The aim here is to find the thickness of a film with (001) faces at which the band gap of ZrS2 (P2_1/c) reaches 0.90 eV, within 0.02 eV. The calculations use PBE in SIESTA 5.4.2. All structures used here had first been relaxed with PBEsol. Only the settings 6.2, 9.3, 12.4 and 15.6 Å were available for the calculations.

The search begins at 6.2 Å, with a result of 1.23 eV. Because the starting setting was already at the edge of the range, a result that is too high leaves the search with only one direction to move in. Trying 12.4 Å next gives 1.00 eV. The last step went the right way but not far enough, so we go further, to 15.6 Å. It gives 0.90 eV. That is close enough to the target of 0.90 eV, and the search stops after three runs.